**Finding the pressure that gives MgScSe2I (I-4m2) a chosen lattice parameter a**

Target: a lattice parameter a of 4.08 Å for MgScSe2I (I-4m2), within 0.01 Å. The setting to vary is the pressure. All runs use LDA in SIESTA 5.4.2. Settings are fixed in advance. They are 0, 1.5, 3, 4.5 and 6 GPa, and runs are possible at these only.

At 0 GPa, the first calculation gives 4.21 Å.

So far the result is too high. Since pressure usually shortens the lattice parameters, the search moves to 1.5 GPa. That run gives 4.15 Å.

A linear estimate from the last two runs points to about 3.3 GPa. The closest setting that can be used is 3 GPa. The result there is 4.10 Å.

The last step closed part of the gap. Going further, to 6 GPa, gives 4.00 Å.

The target falls between the values at 3 GPa and 6 GPa. The next run goes in between, at 4.5 GPa. The result is 4.05 Å.

No available setting reaches 4.08 Å within the tolerance. The target lies between the results of 3 GPa and 4.5 GPa, which are neighbours. Of these, 3 GPa is closer, at 4.10 Å. The line joining the two results meets the target at about 3.6 GPa.